The strain along [100] under uniaxial stress at which HfTiO4 (P2_1/c) reaches a target transverse strain

This entry records a search for the strain along [100] under uniaxial stress that brings the transverse strain of HfTiO4 (P2_1/c) to 0.67 %, with a tolerance of 0.07 %. Each run uses PBEsol in the unnamed code. Runs can be carried out at -2, -1, +1 and +2 %, and nowhere in between.

The first run, at -1 %, gives 0.34 %.

At this stage the result is too low. It is known that a crystal that is stretched in one direction usually shrinks across it, so the search moved to -2 %, which gave 0.66 %. This lies within the tolerance, so the search ends here.